We have 8 crystals of space group C2 that contain nitrogen. We look for one with a bulk modulus of 214.19 GPa, within 7.00 GPa. Each candidate is calculated separately with PBEsol, using VASP.

From earlier calculations, each candidate has a known mean nearest-neighbour distance. The table gives them.

<table>
<tr><th>candidate</th><th>mean nearest-neighbour distance (Å)</th></tr>
<tr><td>Si3Ge2SnN8</td><td>1.772</td></tr>
<tr><td>YAl2Ga2InN6</td><td>1.976</td></tr>
<tr><td>ZrSi3Ge2N8</td><td>1.771</td></tr>
<tr><td>Ta3NbN4</td><td>2.205</td></tr>
<tr><td>Si3Ge3N8</td><td>1.763</td></tr>
<tr><td>BaSrC4S4N4</td><td>1.530</td></tr>
<tr><td>TaNb3N4</td><td>2.210</td></tr>
<tr><td>HfSi3Ge2N8</td><td>1.769</td></tr>
</table>

To choose, we look at earlier results for crystals of space group C2 that contain nitrogen. There, a higher bulk modulus mostly goes with a larger mean nearest-neighbour distance.

1. We start with HfSi3Ge2N8. The result is 185.50 GPa.
2. The value falls short of the target. Next is Si3Ge2SnN8, with a larger mean nearest-neighbour distance, namely 1.772 Å. The calculation gives 211.26 GPa.

This matches the target of 214.19 GPa, so this crystal is the answer.